Among 13 crystals of four elements, the one with a transverse speed of sound of 2.24 km/s is to be found, to within 0.10 km/s. The candidates are calculated one at a time in UPET with PET-OMat-S. The table below gives the known mean atomic mass of all candidates.

```
candidate           mean atomic mass (u)
Hf2TiTaSi4 (Pmmm)                     87
Al3SbAsP (Cm)                         51
Ta2W3CN4 (P-6m2)                      98
Zn3InSe3S (P4/mmm)                    72
NiAgAsCl (R3m)                        69
Ir2RuWO8 (Cmmm)                       66
Si6Ge3Sn2C (Cm)                       53
WMoSi2C4 (P3m1)                       48
AlInAg2Te4 (I-4)                     108
CuPtSeO (R3m)                         88
Sc3AlGaN5 (Cm)                        30
Li12WMoN8 (P-4m2)                     22
CdCuGe2P4 (I-4)                       56
```

In earlier results for crystals of four elements, crystals with a higher mean atomic mass mostly showed a lower transverse speed of sound. Candidates are therefore picked with this trend in mind.

First, Zn3InSe3S is calculated, and a value of 2.36 km/s is found. This result is too high, so a crystal with a higher mean atomic mass is chosen next: CuPtSeO, whose mean atomic mass is 88 u. It gives 1.91 km/s. This result is too low, so a crystal with a lower mean atomic mass is chosen next: Hf2TiTaSi4, whose mean atomic mass is 87 u. It gives 2.29 km/s. Since the result is close enough to the target, 2.24 km/s, this crystal is taken as the answer.